At which biaxial strain in the (001) plane does SiGeSn (Cm) reach a volume per atom of 26.725 Å³, to within 0.060 Å³? This is settled by PBE calculations run in VASP. Only -1.6, -0.8, 0, +0.8 and +1.6 % are available as settings for the runs.

Run 1, at 0 %, comes out at 26.327 Å³. Current result is too low, and stretching a crystal usually gives it more volume. That points to +1.6 %, which comes out at 26.909 Å³.

Drawing a straight line through the two latest results puts the target at about +1.09 %, so +0.8 % is used as the nearest available setting. Result: 26.621 Å³. No setting meets the tolerance. +0.8 % and +1.6 % are neighbours and bracket 26.725 Å³, yet both miss. The nearer one is +0.8 %, with 26.621 Å³. Linear interpolation puts the target at roughly +1.09 %.